The maximum gap near the Fermi level of point defects in crystals that contain lead and the search for a match

Which of 9 point defects in crystals that contain lead has a maximum gap near the Fermi level of 0.21 eV, within 0.05 eV? We calculate the maximum gap near the Fermi level for one candidate at a time, with PBE in GPAW. Earlier calculations give the change in volume per atom of each candidate. The table lists them.

| candidate | crystal structure | defect | change in volume (%) |
|---|---|---|---|
| SrTi2PbO6 | P4mm | 12.5% Ta | -0.9 |
| SnPb2TeS2 | P3m1 | Bi-doped, cell of 24 atoms | 2.2 |
| Pb2SeS | R-3m | Te-doped, cell of 28 atoms | 1.2 |
| NbCoPb | Imm2 | 25% Fe, +3% biaxial strain in the (110) plane | 0.5 |
| MgPb2SeS2 | Immm | Sb-doped, cell of 30 atoms | 1.4 |
| Si2PbN4 | I-42d | Sb-doped, cell of 28 atoms | -0.3 |
| PbTe | rock salt | Ag-doped, cell of 32 atoms | -2.2 |
| Rb2PbO3 | Cmc2_1 | Sn-doped, cell of 36 atoms | -1.0 |
| Li4PbSe2I2 | P4/mmm | 25% S | -7.9 |

A rule of thumb guides the next pick. In earlier results for point defects in crystals that contain lead, those with a larger change in volume per atom mostly have a smaller maximum gap near the Fermi level.

We start with Ag-doped PbTe. The result is 0.67 eV.

To bring the value down, we need a larger change in volume per atom. NbCoPb with 25% Fe has 0.5 % and gives 0.21 eV.

So the search has found its crystal. It took two runs.